The biaxial strain in the (110) plane needed for a target volume per atom in ZrHf3O8 (P-4m2)

The question for this entry: at which biaxial strain in the (110) plane does the volume per atom of ZrHf3O8 (P-4m2) reach 10.87 Å³, within 0.04 Å³? We answer it with optB88-vdW calculations in SIESTA 5.4.2. Only -3, -2, -1 and 0 % are available as settings for a run.

We start at 0 % and get 11.33 Å³. Our last value was too high, and since stretching a crystal usually gives it more volume, we know where to look next. The run at -2 % gives 10.98 Å³. A straight line through the last two runs reaches the target at about -2.6 %. The nearest setting we can use is -3 %, and it gives 10.80 Å³. We stop here with no setting that works. The results for -3 % and -2 % lie on either side of 10.87 Å³, and these two settings are next to each other, so there is nothing in between to try. Neither is within the tolerance. The closest is -3 %, giving 10.80 Å³, and a straight line between the two results crosses the target at about -2.6 %.

For reference, here are all the runs from this entry, in the order they were done.

| strain (%) | volume per atom (Å³) |
|---|---|
| 0 | 11.33 |
| -2 | 10.98 |
| -3 | 10.80 |